We looked for the pressure that brings the change in volume per atom of NbMoN2 (P-6m2) to -1.374 %, with a tolerance of 0.100 %, using r2SCAN in VASP. The runs were limited to 2.5, 5, 7.5 and 10 GPa, so no other settings were available to us.

The first run, at 2.5 GPa, gives -0.735 %.

The value from the first run, at the extreme setting, was too high. With only one direction left to go, we moved on to 5 GPa. This run gave -1.442 %. We stopped here, since this result is within the tolerance. In total the search took two runs.